We calculate the density of states near the Fermi level of 10 crystals that contain platinum one by one with revPBE in FLEUR until one lands within 0.100 states/eV per atom of 1.069 states/eV per atom. These calculations use structures previously relaxed with PBE. We have the mean atomic mass for all candidates in advance, as listed here.

\begin{tabular}{lrr}
\hline
candidate & structure & mean atomic mass (u) \\
\hline
PdPtSiGe & Pmc2\_1 & 101 \\
GaNiCuPt & F-43m & 97 \\
NdPt5 & P6/mmm & 187 \\
NiPd2PtSi4 & Pm & 72 \\
Co2NiPt & I4/mmm & 93 \\
Al3NiPt & P3m1 & 67 \\
Fe3NiPdPt & Pmm2 & 88 \\
InPt2 & cubic Laves & 168 \\
FeNiPt2 & Pmmm & 126 \\
ErPtBi & half-Heusler & 190 \\
\hline
\end{tabular}

For crystals that contain platinum, earlier results link a higher mean atomic mass to a higher density of states near the Fermi level in most cases, and the search follows this trend.

1. The first candidate is NiPd2PtSi4, with a density of states near the Fermi level of 0.278 states/eV per atom.
2. Too low. The next choice is Co2NiPt, with a higher mean atomic mass of 93 u, and it returns 1.093 states/eV per atom.

The result lies within the tolerance, so this is the crystal we look for, found after two runs.